The question is which of 12 arsenic-doped crystals that contain nitrogen reaches a substitution energy of 1.24 eV within 0.20 eV. Each candidate gets its own PBEsol calculation in Quantum ESPRESSO. Earlier calculations give the following distance to the site's neighbours for the candidates:

```
candidate	crystal structure	defect	mean distance to neighbours (Å)
ZrHfN2	P4/mmm	As-doped, cell of 32 atoms	2.47
Li5GaTeN2	P4/mmm	As-doped, cell of 36 atoms	2.78
InN	wurtzite	As-doped, cell of 36 atoms	2.49
Zr2SN2	C2/m	As-doped, +2.4% biaxial strain in the (11-20) plane, cell of 35 atoms	3.21
Ta4N5	I4/m	As-doped, cell of 36 atoms	2.40
In4CN3	Pm-3m	As-doped, cell of 32 atoms	2.55
AlN	rock salt	As-doped, cell of 54 atoms	2.24
Ti4BS2N	P-3m1	As-doped, cell of 32 atoms	2.39
MoN	P6_3/mmc	As-doped, cell of 32 atoms	2.36
YGa4InN6	P3m1	As-doped, cell of 36 atoms	2.42
Hf4CN2	I-4m2	As-doped, cell of 35 atoms	2.48
HfTi3N2	Amm2	As-doped, cell of 24 atoms	2.38
```

For arsenic-doped crystals that contain nitrogen, earlier results suggest that the substitution energy is mostly lower when the distance to the site's neighbours is larger. I pick the next candidate with this in mind.

My first calculation is for As-doped ZrHfN2. The result is 5.24 eV.

That is too high, so I take a crystal with a larger distance to the site's neighbours: As-doped Li5GaTeN2, with 2.78 Å. It gives 1.11 eV.

The result is close enough to 1.24 eV, which makes this the crystal I was after.